Using Quantum ESPRESSO 7.5 with PBEsol, we search for the biaxial strain in the (001) plane at which the in-plane stress of BaSrTi2O6 (Fm-3m) equals -4.83 GPa within 0.90 GPa. The runs are restricted to -2.4, -1.2, +1.2 and +2.4 %, and no other settings can be used.

A first run at -2.4 % yields -10.11 GPa. Our value is too low. It is known that more stretching needs more tensile stress, so the search continues with -1.2 %. This gives -4.72 GPa. This is within the tolerance, so the search stops here.